Finding the biaxial strain in the (0001) plane that gives VSbSe4 (P-6m2) a chosen in-plane stress

The biaxial strain in the (0001) plane is varied until the in-plane stress of VSbSe4 (P-6m2), calculated with PBE+D3(BJ) in VASP 6.6.1, lies within 0.20 GPa of 2.04 GPa. Calculations are available only at -2, -1, +1 and +2 %.

The first run, at -2 %, gives -2.49 GPa.
The value so far is too low. Since more stretching needs more tensile stress, the next setting is +1 %, which gives 1.13 GPa.
A linear estimate from the last two runs puts the target near +1.8 %. The closest available setting is +2 %, which gives 1.93 GPa.
The search therefore ends, since the result is within the tolerance.